The task is to find, among 11 films that contain chromium, a crystal with a maximum atomic spin moment of 3.2 μB within 0.1 μB. We use LDA in VASP 6.6.1 and treat the candidates one by one. Before these calculations, we relax the crystal structures with PBEsol.

The table below lists the density of states near the Fermi level for every candidate, taken from earlier calculations.

| candidate | crystal structure | film | DOS within 0.2 eV of the Fermi level (states/eV per atom) |
|---|---|---|---|
| CrPtTe2(11-20) | P-3m1 | 6.2 Å | 0.687 |
| CrCo2Si(110) | Heusler | 3.9 Å | 1.427 |
| CrSn2(0001) | P6_422 | 12.4 Å | 0.911 |
| TiCrN2(110) | P4/mmm | 8.3 Å | 0.721 |
| TiCrSb2(10-10) | – | 14 Å, Sb at the surface | 0.642 |
| ZnCrTe2(11-20) | R-3m | 7.9 Å | 0.513 |
| Cr2SbTe(11-20) | P-6m2 | 6.0 Å | 0.626 |
| Ta6Cr4C5(11-20) | – | 8 Å, Cr at the surface | 0.751 |
| Ti2Cr2Sb3P(10-10) | – | 14 Å, P at the surface | 0.695 |
| Ti2Cr2BiSb3(10-10) | – | 14 Å, Bi at the surface | 0.628 |
| Ti2Cr2Sb3As(10-10) | – | 14 Å, As at the surface | 0.661 |

The choice of the next candidate follows a trend seen in earlier results for films that contain chromium: a higher density of states near the Fermi level mostly comes with a smaller maximum atomic spin moment.

We take Ta6Cr4C5(11-20) first and obtain a maximum atomic spin moment of 1.2 μB. We are below the target and move to Cr2SbTe(11-20), whose density of states near the Fermi level of 0.626 states/eV per atom is lower. This gives 3.3 μB. This crystal matches the target 3.2 μB and ends the search after two runs.